Using PBEsol in the unnamed code, I searched for the biaxial strain in the (10-10) plane at which Ba2BiSbO6 (R-3) has a strain normal to the plane of 1.71 %, to within 0.20 %. The available runs cover -1.6, -0.8, +0.8 and +1.6 % and nothing in between.

At +1.6 % the result is −2.16 %.

At this point the value was too low, and it is known that a crystal that is stretched in a plane usually gets thinner across it. Following that, I tried +0.8 %, which gave −1.33 %.

Drawing a straight line through the last two results puts the target at about −2.13 %. At −1.6 %, the nearest setting I can use, the result is 1.59 %.

This lies close enough to the target of 1.71 %, and I stopped after three runs.